At what strain along [0001] under uniaxial stress does the band gap of Al5GaN6 (P31m) reach 5.124 eV, within 0.004 eV? Calculations with HSE06@PBE in GPAW are used to answer this. The geometries were taken from an earlier relaxation with PBEsol. The available settings are limited to -4.5, -3, -1.5 and 0 %.

The search begins at 0 %, with a result of 5.132 eV. The value from the first run, at the end of the range, is too high. The search therefore continues on the one remaining side with -1.5 %, which yields 5.122 eV. The target value 5.124 eV is reached within the tolerance, which ends the search. Interpolation between the runs places exactly 5.124 eV at about -1.20 %.